### Matching a required band gap within crystals of space group Pmn2_1 that contain sulfur

Which of 10 crystals of space group Pmn2_1 that contain sulfur has a band gap of 1.017 eV, within 0.080 eV? The band gap is calculated with HSE06@PBE in GPAW for one candidate at a time. All calculations start from structures relaxed beforehand with r2SCAN. The mean atomic mass of each candidate is already known and is listed below.

| candidate | mean atomic mass (u) |
|---|---|
| GaInSeS | 73.89 |
| Mg3Zn3Se4S2 | 54.09 |
| Zn2GaAgS4 | 54.57 |
| Pb2SeS | 131.36 |
| MgCd2S3 | 57.55 |
| CdHgS2 | 94.28 |
| In2SeS | 85.17 |
| Li2CdSnS4 | 46.66 |
| Ag3PS4 | 60.35 |
| Cd2TeS | 96.12 |

Within crystals of space group Pmn2_1 that contain sulfur, earlier results link a higher mean atomic mass to a smaller value of band gap in most cases. The candidates are chosen accordingly.

1. For Li2CdSnS4, the first candidate, the calculation gives 2.999 eV.
2. This result is too high, so the next candidate has a higher mean atomic mass: Cd2TeS, with 96.12 u. It gives 1.045 eV.

This is the crystal that was looked for, and the search ends.